**Finding the biaxial strain in the (010) plane at which AlH3 (Pnnm) reaches a target density**

The question: at which biaxial strain in the (010) plane does the density of AlH3 (Pnnm) reach 1.380 g/cm³, within 0.006 g/cm³? We answer it with PBEsol calculations in VASP 6.6.1. The available settings are -4.5, -3, -1.5 and 0 %. No other values can be run.

We start at 0 %. The result is 1.306 g/cm³. The value so far is too low. Since stretching a crystal usually lowers its density, the next setting is -3 %. It gives 1.366 g/cm³. The last step went the right way, but not far enough. So we go further, to -4.5 %. This gives 1.398 g/cm³. Result: no setting works. -4.5 % and -3 % sit next to each other and bracket 1.380 g/cm³. Neither is close enough. The nearest is -3 % at 1.366 g/cm³. Interpolating linearly between them gives about -3.7 %.